The task is to find which of 12 crystals of space group P6_3/mmc that contain nickel has a volume per atom of 13.8 Å³, within 0.4 Å³. We calculate the volume per atom for one candidate at a time with PBE in VASP. The table below lists the mean atomic mass of each candidate, which is already known.

```
candidate,mean atomic mass (u)
Hf3Ti6Cr4Ni,78
Ti2Ni3C4,36
Lu2NiSn3,127
Ni3Sn,74
Y3Fe6NiB2,57
Y3Co6NiC2,59
YCd2Ni9,70
LaNi5Sn,79
Sm2NiAsP,93
Ti2Al3Ni,39
SrCo3Ni2Sn,72
Y10In3Ni,92
```

Earlier results for crystals of space group P6_3/mmc that contain nickel show that those with a higher mean atomic mass mostly have a larger volume per atom. We use this to guide the choice.

1. For Sm2NiAsP, the first crystal we try, the result is 21.3 Å³.
2. We are above the target. The next crystal, Y3Fe6NiB2, has a lower mean atomic mass (57 u) and gives 13.7 Å³.

With this result, the crystal we were after has been found.